For TiSi2 (Fddd), we look for the pressure that gives a change in volume per atom of -6.720 % within 0.300 %, using SevenNet-l3i5 calculations in SevenNet. The setup permits runs at 4, 8, 12 and 16 GPa. No intermediate or further settings enter the calculation.

The first run, at 4 GPa, gives -2.448 %.

The first run uses the outermost setting and returns a value that is too high, so every remaining candidate lies on one side of it. The next run uses 12 GPa and gives -6.744 %.

The value falls within the tolerance. We stop the search.

The runs bracket -6.720 %, and interpolation places it at approximately 11.96 GPa.